Calculations with PBEsol in Quantum ESPRESSO are used to identify the strain along [0001] under uniaxial stress that brings the volume per atom of InN (wurtzite) to 15.573 Å³, within 0.009 Å³. For this purpose, computations are limited to the values 0, +0.8, +1.6 and +2.4 %.

The starting point is 0 %, which gives 15.396 Å³.

It is known that stretching a crystal usually gives it more volume. As the value at this stage is too low, the search proceeds to +0.8 %, which gives 15.452 Å³.

A straight line through the last two runs reaches the target at about +2.53 %. The nearest available setting is +2.4 %, which gives 15.569 Å³.

The result is therefore close enough to the target of 15.573 Å³, and the search ends after three runs.